Adjusting strain along [110] under uniaxial stress to reach a set transverse strain for GaSe (I4/mcm)

This report covers a search for the strain along [110] under uniaxial stress that gives GaSe (I4/mcm) a transverse strain of -0.267 % within 0.050 %, based on r2SCAN calculations in GPAW. Calculations are restricted to the settings -2.4, -1.2, +1.2 and +2.4 %.

The first run, at +2.4 %, gives -0.461 %. Status: the value is too low. It is known that a crystal that is stretched in one direction usually shrinks across it. Setting -1.2 % lies on the side this indicates, and its result is 0.245 %. A straight line through the two latest points meets the target near +1.4 %, so +1.2 % is chosen. Result: -0.236 %. That meets the target of -0.267 % within the set tolerance, so no further runs are needed.